Which of 14 crystals of the CsCl type has a bulk modulus of 42.20 GPa, within 8.00 GPa? We answer this by calculating the bulk modulus of one candidate after another with PBE in SIESTA 5.4.2. The following table lists the mean nearest-neighbour distance of the candidates, taken from earlier calculations.

| candidate | mean nearest-neighbour distance (Å) |
|---|---|
| HfPt | 2.886 |
| TiNi | 2.600 |
| LaMg | 3.434 |
| RbAu | 3.598 |
| CsAu | 3.751 |
| HfOs | 2.826 |
| TiZn | 2.716 |
| TiCu | 2.664 |
| CsBr | 3.722 |
| TaNb | 2.873 |
| FeCo | 2.472 |
| NbMo | 2.800 |
| LaHg | 3.361 |
| GaNi | 2.535 |

The choice of candidates follows a trend from earlier results for crystals of the CsCl type: a larger mean nearest-neighbour distance mostly comes with a lower bulk modulus. We start with TiZn, which gives 117.44 GPa. This is above the target, so a crystal with a larger mean nearest-neighbour distance is next: LaHg, with 3.361 Å. It gives 60.53 GPa. Linear estimation from the last two results points to a mean nearest-neighbour distance of about 3.569 Å. We take RbAu, whose mean nearest-neighbour distance of 3.598 Å is the closest available, and obtain 10.28 GPa. A straight line through the last two results puts the target at a mean nearest-neighbour distance of about 3.447 Å. Of the remaining candidates, LaMg comes nearest (3.434 Å), and it gives 37.44 GPa. It is the crystal that was looked for, and the search ends here.